The task is to find the biaxial strain in the (001) plane at which TiZnCdSe4 (I-4) has a mean nearest-neighbour distance of 2.450 Å, to within 0.001 Å, using calculations with PBEsol in VASP 6.6.1. For this task, the runs have been set up at -3, -1.5, 0, +1.5 and +3 % and at no other settings.

The first calculation, at 0 %, yields 2.441 Å.

Our current result is too low, and we know that stretching a crystal usually moves its atoms apart. This tells us which side of the range to search, and the next run, with +3 %, gives 2.450 Å. Since the value now falls within the tolerance, no further runs are needed, and the search finishes after two runs.